Determination of the biaxial strain in the (100) plane yielding a specified density for MgHgF4 (Cmmm)

The question is at which biaxial strain in the (100) plane the density of MgHgF4 (Cmmm) comes to 5.86 g/cm³, within 0.01 g/cm³. It was answered by calculations with CHGNet 0.3.0 using the chgnet package. Results can be obtained at -1.6, -0.8, 0, +0.8 and +1.6 %, and at no other settings.

The search was begun at 0 %, where 5.76 g/cm³ was obtained. Because stretching a crystal usually lowers its density, a value that is too low indicates on which side the next setting should lie. Accordingly, -0.8 % was tried, with a result of 5.82 g/cm³. By a linear estimate, the target is reached at about -1.33 %. The run at the nearest setting, -1.6 %, yielded 5.86 g/cm³. This result is within the tolerance, so the search was concluded.